# A target shear modulus among crystals of space group P3m1

The candidates are 16 crystals of space group P3m1. The goal is a shear modulus of 18.6 GPa, within 4.0 GPa. Each candidate is calculated separately with SevenNet-l3i5 in SevenNet 0.13.0.

The table below gives the known volume per atom of each candidate. The values are taken from earlier calculations.

```
candidate    volume per atom (Å³)
MnCoRu2Ge2                  13.22
AlGa4InAs6                  24.76
ZrHfTiN3                    11.23
AlGa4InN6                   12.23
HfMoN                       13.48
LuYBi2O6                    14.56
Zn2CdHg3Te6                 34.39
Si3Sn5                      29.59
Zn3CdSe2S2                  23.31
AlGa4InP6                   21.75
Zr3WMo2N6                   11.33
CoNiSbAs                    15.89
NbSi7C8                     10.92
Ge3Pb                       28.50
TaNbVC3                     10.68
AlB2SbP2                    16.31
```

The choice of candidates is guided by earlier results for crystals of space group P3m1. In these, the shear modulus is mostly lower when the volume per atom is larger. The first calculation is for AlB2SbP2. The shear modulus is 57.2 GPa. Since the value is too high, the next crystal needs a larger volume per atom. Zn3CdSe2S2 has a volume per atom of 23.31 Å³. Its calculated value is 20.1 GPa. This is the crystal the search was looking for. It was found after two runs.